Adjustment of the volume per atom of Ti3W3C5 (Cm) by variation of the biaxial strain in the (001) plane

The volume per atom of Ti3W3C5 (Cm) is to be brought to 11.24 Å³, within 0.02 Å³, by choice of the biaxial strain in the (001) plane. Runs at several settings are calculated with PET-OMat-S in UPET. Runs may be carried out at 0, +0.8, +1.6 and +2.4 %, and at no other settings.

At +1.6 %, a value of 11.37 Å³ is found in the first run.

Because stretching a crystal usually gives it more volume, a value that is too high indicates on which side the next setting should lie. The setting +0.8 % was taken and yielded 11.25 Å³.

With this, the target of 11.24 Å³ is met within the tolerance, and the search is ended.